This section searches for the biaxial strain in the (100) plane that gives AlAg (C2/m) a density of 6.872 g/cm³, with a tolerance of 0.005 g/cm³. All runs use PET-MAD-S 1.6, as implemented in UPET. Calculations are available only at -1, -0.5, 0, +0.5 and +1 %.

At 0 %, the first run yields 6.818 g/cm³. It is known that stretching a crystal usually lowers its density. With the value so far too low, the search moves to -1 %, which yields 6.869 g/cm³. At -1 % the value is 6.869 g/cm³, which meets the target of 6.872 g/cm³. The search took two runs.